**Screening crystals that contain barium by formation energy**

We want a crystal with a formation energy of -3.51 eV/atom, to within 0.10 eV/atom, from a list of 13 crystals that contain barium. The calculations, with r2SCAN in VASP, go one candidate at a time. Earlier calculations already provide the volume per atom of each candidate, as listed below.

| candidate | structure | volume per atom (Å³) |
|---|---|---|
| BaCuO2 | Cmmm | 15.29 |
| Ba2PtGe3 | P6/mmm | 40.97 |
| BaZnSO | Cmcm | 19.53 |
| Ba3Ta2CoO9 | P-3m1 | 13.64 |
| BaCaZr2O6 | Cmcm | 14.03 |
| Ba2SrTi3O9 | Cm | 12.65 |
| Ba4Te3S | Pm-3m | 41.57 |
| Ba3HfGeO7 | I4mm | 14.78 |
| Ba2TiPbO6 | P4/mmm | 14.22 |
| BaCd2P2 | P-3m1 | 25.79 |
| BaLaAlO4 | I4mm | 13.56 |
| Ba2WTeO8 | I-4 | 16.92 |
| BaY2FeO6 | R-3 | 14.82 |

Earlier results for crystals that contain barium show that those with a larger volume per atom mostly have a higher formation energy as well. This trend guides the choice among the candidates.

For BaLaAlO4, tried first, the formation energy is -3.40 eV/atom. The last result lies above the target, which calls for a smaller volume per atom. The candidate Ba2SrTi3O9, at 12.65 Å³, yields -3.46 eV/atom. The value now falls within the accepted range around the target, so this is the crystal the search was after.